Finding the share of Si replaced by Ge that gives SiO2 (P6_322) a specified band gap

The task is to find the share of Si replaced by Ge at which the band gap of SiO2 (P6_322) reaches 4.5 eV, within 0.1 eV. This is answered by calculations with r2SCANh in VASP 6.6.1. All calculations use crystal structures that had previously been relaxed with PBE. A run may be performed at each of the settings 0, 25, 50, 75 and 100 %, but at no other setting.

The initial calculation at 50 % yields 5.6 eV.

As the value exceeds the target and one point gives no direction, a second calculation is carried out at 100 %. It yields 4.5 eV.

This result is acceptable within the tolerance, which ends the search.